Candidates are 12 crystals that contain nitrogen. Want shear modulus at 53.30 GPa, within 3.00 GPa. PET-OMat-S in UPET 0.3.1, one at a time. Earlier calculations give the volume per atom of each candidate. They are listed below.

\begin{tabular}{lr}
\hline
candidate & volume per atom (Å³) \\
\hline
Ti2VCN2 (Immm) & 9.495 \\
Al2Ga3InN6 (P31m) & 11.963 \\
Sc2InN3 (Immm) & 12.028 \\
Al2Ga2PN3 (Cm) & 13.336 \\
B6As2PN3 (P31m) & 9.508 \\
Nb4CN4 (I4/m) & 11.807 \\
Ce2AsN (R-3m) & 20.658 \\
Al2Ga2P3N (Fmm2) & 17.921 \\
Zr3VN4 (Cmmm) & 11.424 \\
Sc4In3N7 (Cm) & 12.185 \\
Zr2NbMo3N6 (P3m1) & 11.012 \\
TaNbW2CN3 (P4mm) & 10.655 \\
\hline
\end{tabular}

We pick using a trend seen before in crystals that contain nitrogen. Those with a larger volume per atom mostly have a lower shear modulus. The trend is not assumed beyond crystals that contain nitrogen.

Started with TaNbW2CN3. Got 103.17 GPa. Too high. Next comes Al2Ga2PN3, whose volume per atom is larger at 13.336 Å³. Its result is 75.53 GPa. Over target, so larger volume per atom next. Candidate Al2Ga2P3N, volume per atom 17.921 Å³. Result: 54.91 GPa. This crystal is the one we wanted. Search done after three runs.